# Progress on finding the pressure that gives TaNbO4 (Pmn2_1) the wanted lattice parameter c

Using PBEsol in VASP 6.6.1, we searched for the pressure that brings the lattice parameter c of TaNbO4 (Pmn2_1) to 4.8955 Å, with a tolerance of 0.0100 Å. The calculations could only be carried out at 0, 5, 10 and 20 GPa, so the answer has to be read from these settings.

We began at 0 GPa and obtained 4.9251 Å. Since pressure usually shortens the lattice parameters, and the value found so far was too high, the search shifted to 5 GPa, where the result was 4.8928 Å. The result matches the target of 4.8955 Å within the tolerance, and with two runs made the search was finished.